**Choice of biaxial strain in the (0001) plane for a target volume per atom in GaBN2 (P3m1)**

The task in this entry is to find the biaxial strain in the (0001) plane at which the volume per atom of GaBN2 (P3m1) comes to 8.707 Å³, with a tolerance of 0.030 Å³. I use MACE-MPA-0 in MACE. Calculations can be done at -2, -1, 0, +1 and +2 % and at no other settings.

Beginning with -1 %, I get 8.560 Å³. The value so far is too low. Since stretching a crystal usually gives it more volume, I move to +1 %, which gives 8.839 Å³. The linear estimate through the last two points is +0.1 %. Taking the nearest available setting, 0 %, I obtain 8.700 Å³. This meets the target of 8.707 Å³ within the tolerance, so no further run is needed.